# Matching a target density of states near the Fermi level within crystals that contain tantalum

Which of these 10 crystals that contain tantalum has a density of states near the Fermi level of 0.351 states/eV per atom, within 0.020 states/eV per atom? I answered this with PBEsol calculations in SIESTA, one candidate after another. I list the mean nearest-neighbour distance of each candidate here, as known from earlier calculations.

\begin{tabular}{lr}
\hline
candidate & mean nearest-neighbour distance (Å) \\
\hline
TaPbO3 (cubic perovskite) & 2.19 \\
TaWN2 (Pmm2) & 2.20 \\
Ta6PdPt (P4/mmm) & 2.80 \\
Ta3Cu4 (I4/mmm) & 2.58 \\
TaSi (Cmmm) & 2.58 \\
SrTaTe3 (P6\_3/mmc) & 2.97 \\
TaV (Cmmm) & 2.68 \\
TaZnSb2 (R3m) & 2.64 \\
Zr3TaSi3Ge (Pmm2) & 2.67 \\
Li2TaAgO4 (P-6m2) & 2.00 \\
\hline
\end{tabular}

Among crystals that contain tantalum, a larger mean nearest-neighbour distance has mostly gone with a higher density of states near the Fermi level in earlier results, so I let that guide which candidate to try. For TaV, the first candidate, I get 1.636 states/eV per atom. To bring the value down I go to a smaller mean nearest-neighbour distance: TaPbO3 at 2.19 Å gives 0.424 states/eV per atom. That is too high, so I take a crystal with a smaller mean nearest-neighbour distance: Li2TaAgO4, with 2.00 Å. It gives 0.188 states/eV per atom. After three runs, I have not found a suitable crystal. The results and the search rule place the wanted mean nearest-neighbour distance between 2.00 Å and 2.19 Å, and no remaining candidate lies there. TaPbO3 came closest, with 0.424 states/eV per atom.